The biaxial strain in the (001) plane at which Ba2TaSnO6 (P4/mmm) reaches a given density

For Ba2TaSnO6 (P4/mmm), the question is which biaxial strain in the (001) plane brings the density to 7.419 g/cm³, within 0.020 g/cm³. Runs with SevenNet-0 in SevenNet 0.13.0 settle it. Only a discrete set of settings can be examined here, namely 0, +1.5, +3 and +4.5 %.

Starting at 0 %, we find 7.580 g/cm³. It helps here to recall that stretching a crystal usually lowers its density. The value obtained so far is too high, so the next run uses +1.5 %, on the side this indicates, and yields 7.421 g/cm³. This is close enough to the target, and no further run is needed.